For GaAlAs2 (P3m1), the strain along [0001] under uniaxial stress is sought at which the isotopically pure lattice thermal conductivity at 300 K comes to 27.51 W/(m K), with a tolerance of 0.10 W/(m K). Each run uses PET-OMAD-S as implemented in UPET. The available runs are restricted to the settings 0, +1.2, +2.4 and +3.6 %.

Starting at +1.2 %, the calculation returns 29.73 W/(m K). As the value is too high and its dependence on the setting is not yet known, the next run is placed at +2.4 %. It gives 28.41 W/(m K). From the last two runs, a linear estimate puts the target at approximately +3.2 %. The next run is therefore at +3.6 %, the nearest setting available, and gives 27.46 W/(m K). The result agrees with the target of 27.51 W/(m K) within the tolerance, so no further run is needed.